**Strain along [001] under uniaxial stress as a means of setting the band gap of HfSi3Ge2N8 (Cm)**

Calculations with PBEsol in Quantum ESPRESSO are used to locate the strain along [001] under uniaxial stress at which the band gap of HfSi3Ge2N8 (Cm) reaches 1.49 eV to within 0.01 eV. Runs are limited to 0, +0.8, +1.6 and +2.4 %, and no intermediate settings are available.

The first run, at 0 %, gives 1.53 eV. A value that is too high at the outermost setting leaves only one direction for the search. The next run therefore used +1.6 %, and the value obtained was 1.44 eV. A straight line through the last two runs reaches the target at about +0.71 %. The nearest available setting is +0.8 %, which gives 1.49 eV. The target value is thus reached within the tolerance, and the search ends at this point.